The aim is to find the biaxial strain in the (0001) plane at which TaMn2 (P6_3/mmc) has a density of 12.805 g/cm³, to within 0.020 g/cm³. The runs use PBEsol in the unnamed plane-wave code. The settings available for the runs are -1.6, -0.8, 0, +0.8 and +1.6 %, and no others.

First setting: +1.6 %. Result: 12.482 g/cm³. The current value is too low. From physics, stretching a crystal usually lowers its density. That points us to +0.8 %, and the run gives 12.594 g/cm³. Following a straight line through the two latest results, the target should lie near -0.71 %. The run at -0.8 %, the nearest setting, gives 12.809 g/cm³. That result is close enough to the target of 12.805 g/cm³, and we stop after three runs.

The table below lists all runs described above, in the order in which they were made.

<table>
<tr><th>strain (%)</th><th>density (g/cm³)</th></tr>
<tr><td>1.6</td><td>12.482</td></tr>
<tr><td>0.8</td><td>12.594</td></tr>
<tr><td>-0.8</td><td>12.809</td></tr>
</table>